Finding the right biaxial strain in the (0001) plane for the in-plane stress of Ga4In4Se7S (P3m1)

The aim was an in-plane stress of −0.88 GPa for Ga4In4Se7S (P3m1), within 0.20 GPa, by adjusting the biaxial strain in the (0001) plane. All runs were r2SCAN+D3(BJ) calculations in VASP. Bear in mind that the only settings available for runs are -1.5, -0.75, +0.75 and +1.5 %.

The first run, at +1.5 %, gave 1.45 GPa.

So far the value had come out too high. As more stretching needs more tensile stress, the sensible next step was +0.75 %, and that run gave 0.75 GPa.

A straight line through the last two runs reaches the target at about −1.00 %. The nearest available setting is −0.75 %, which gave −0.81 GPa.

That falls within the tolerance, so no further runs were needed.